**Selecting a crystal from the crystals that contain calcium by its shear modulus**

Calculations with VASP 6.6.1 at the PBEsol level were carried out candidate by candidate to find which of 13 crystals that contain calcium has a shear modulus of 8.9 GPa within 2.0 GPa.

Earlier calculations provide the mean nearest-neighbour distance for every candidate, as summarized below.

```
candidate            mean nearest-neighbour distance (Å)
Ca2ZnN2 (I4/mmm)                                    2.04
CaSi2 (I4_1/amd)                                    2.55
CaZn3O4 (I-42m)                                     2.01
CaTe (P6_3/mmc)                                     3.09
CaPd2 (cubic Laves)                                 2.84
Ca2BrCl3 (Pm)                                       2.74
Ca3AuN (Pm-3m)                                      2.58
Ca2RuH6 (Fm-3m)                                     1.89
Ca3MgS4 (Pm-3m)                                     2.77
CaTi2SnO6 (Fm-3m)                                   2.10
BaCa2As2 (Cmc2_1)                                   3.00
Ca6GeO8 (Fm-3m)                                     2.17
BaCaLi2As2 (P-3m1)                                  2.81
```

Among crystals that contain calcium, a larger mean nearest-neighbour distance has mostly gone with a lower shear modulus in earlier results, and the choice of candidates is guided by this.

The search starts with Ca6GeO8, which yields a shear modulus of 73.0 GPa. The value lies above the target, and the next candidate, CaTe, has a larger mean nearest-neighbour distance of 3.09 Å. It yields 7.6 GPa. Since this lies within the tolerance, this crystal is the one that was looked for, and two runs were needed in all.